Among 15 crystals of space group R-3m that contain boron, a crystal with a volume per atom of 9.573 Å³, within 0.100 Å³, was sought by calculating the volume per atom of one candidate after another with PET-OMAD-S in UPET.

The table below gives the known mean atomic mass of every candidate.

```
candidate,mean atomic mass (u)
VMo2B6,34
Zr2NbB6,38
Nb2MoB6,39
Ti2TaB6,38
YMg2B6,22
Ta2VB6,53
Ti2AlB6,21
Lu2YB6,56
Zr2VB6,33
Zr2TaB6,48
Zr2TiB6,33
AlBN2,16
Ti2VB6,24
B6Bi,39
HfTiB2,62
```

Among crystals of space group R-3m that contain boron, a higher mean atomic mass has in earlier results mostly gone with a larger volume per atom, which served as a guide in choosing the next candidate.

The search begins with VMo2B6, which gives 8.327 Å³. The result lies below the target, and the search moves to a higher mean atomic mass. For Zr2TaB6 (48 u) the calculation yields 9.661 Å³. Its result meets the target of 9.573 Å³ within the tolerance, which identifies it as the crystal sought.